The aim is to identify one of 12 films that contain sulfur with a minimum direct gap of 2.031 eV, accurate to 0.050 eV, and PBEsol calculations in GPAW are carried out candidate by candidate.

For each of the candidates, the mean nearest-neighbour distance has already been calculated in earlier work, and these values are collected in the table below.

```
candidate         crystal structure                    film  mean nearest-neighbour distance (Å)
Zn5Se3S2(110)                     –  10 Å, S at the surface                               2.3441
Pb3SeS2(110)                 I4/mmm                   6.0 Å                               2.6952
ScAgS2(11-20)                   R3m                   7.4 Å                               2.4302
KCSN(010)                      Pbcm                  16.4 Å                               1.7180
Hg2TeS(11-20)                  P3m1                   6.6 Å                               2.5686
Cd3Te2S(110)                      –  14 Å, S at the surface                               2.6494
MgCdTeS(11-20)                  R3m                   6.5 Å                               2.5041
Ag2S(010)                      Cmcm                  13.9 Å                               2.4026
Zn2CdHgS4(010)                   Cm                   5.9 Å                               2.3235
Al6SeC3S2(10-10)               P31m                  10.4 Å                               2.0158
MgS2(11-20)                    R-3m                   3.9 Å                               2.2070
CaYAsS(110)                  P4/mmm                  11.4 Å                               2.8158
```

The choice of candidates was guided by earlier results for films that contain sulfur, in which a larger mean nearest-neighbour distance is mostly accompanied by a smaller minimum direct gap.

Calculated first, Hg2TeS(11-20) has a minimum direct gap of 1.165 eV. The value lies below the target, which points to a candidate whose mean nearest-neighbour distance is smaller. For Zn2CdHgS4(010), with 2.3235 Å, the result is 2.010 eV. This crystal is therefore the one that was sought, and the search ended there.